Which of 15 crystals that contain lanthanum has a mean nearest-neighbour distance of 2.02 Å, within 0.01 Å? Mean nearest-neighbour distance is calculated for one candidate at a time with CHGNet 0.3.0 in the chgnet package.

Mean atomic mass is already known for each candidate:

| candidate | mean atomic mass (u) |
|---|---|
| LaGaO3 (R-3c) | 51 |
| LaScO3 (Pnma) | 46 |
| LaGdV2O6 (P4/mmm) | 49 |
| La2GaFeO6 (R-3) | 50 |
| La3Ti2N3O4 (I-4m2) | 52 |
| La2ScTiO6 (P4/mmm) | 47 |
| La2MnAlO6 (P4/mmm) | 46 |
| LaYAl2O6 (I-42m) | 38 |
| LaVO4 (I4_1/amd) | 42 |
| La2TiFeO6 (P4/mmm) | 48 |
| LaFeO3 (R-3c) | 49 |
| La2TiBiO6 (R3) | 63 |
| La2CuO4 (I4/mmm) | 58 |
| LaNi2Si2 (I4/mmm) | 62 |
| La3Al2FeO9 (P-3m1) | 45 |

Earlier results for crystals that contain lanthanum show that those with a higher mean atomic mass mostly have a larger mean nearest-neighbour distance. This guides the choice of candidates. Candidate 1: LaNi2Si2, result 2.52 Å. Above target. A candidate with a lower mean atomic mass is taken: LaYAl2O6, mean atomic mass = 38 u, giving 2.02 Å. Search complete: this crystal meets 2.02 Å.